This search finds the thickness of a film with (11-20) faces that brings the density of states near the Fermi level of Ta2CN (P3m1) to 0.483 states/eV per atom, with a tolerance of 0.001 states/eV per atom. All runs were done with LDA in SIESTA 5.4.2. Before these calculations, all structures had been relaxed with PBEsol. Only the settings 4.8, 6.5, 8.1 and 9.7 Å can be used here, so any value in between has to be judged from these runs.

At 4.8 Å, the result is 0.395 states/eV per atom. We began at the edge of the range of settings, and the value fell short. The search can only continue on the remaining side, and the next candidate is 6.5 Å, giving 0.443 states/eV per atom.

The direction was right, but the step was too short. The next run, further on at 8.1 Å, gives 0.481 states/eV per atom. Since the last step moved toward the target without reaching it, we go further, to 9.7 Å, and obtain 0.483 states/eV per atom. This is acceptably close to the target of 0.483 states/eV per atom, so the search is complete.